I looked for the strain along [110] under uniaxial stress that brings the density of SiO2 (rutile) to 4.251 g/cm³, within 0.006 g/cm³, using r2SCAN+D3(BJ)-ATM in the unnamed code and trying one setting after another. Runs are possible only at -1.2, 0, +1.2 and +2.4 %, so that is the set of settings to choose from.

My starting point was 0 %, and the result there was 4.291 g/cm³. The value so far was too high, and since stretching a crystal usually lowers its density, the next setting had to lie on the side that corrects this. I chose +1.2 %, which gave 4.250 g/cm³. Since this lies within the tolerance, the search was complete after two runs.